## Search over biaxial strain in the (010) plane for a target strain normal to the plane in VW2MoS8 (Pmm2)

Sought here is the biaxial strain in the (010) plane that gives VW2MoS8 (Pmm2) a strain normal to the plane of -0.26 % within 0.05 %. The values come from PBE+D3(BJ) in VASP 6.6.1. Sampling is restricted to -1.5, -0.75, +0.75 and +1.5 %, with nothing in between.

First run: -1.5 %, giving 0.48 %.

So far the result is too high. Because a crystal that is stretched in a plane usually gets thinner across it, the search turns to +0.75 %. The run there gives -0.23 %.

The target of -0.26 % is met within the tolerance, and the search is complete after two runs.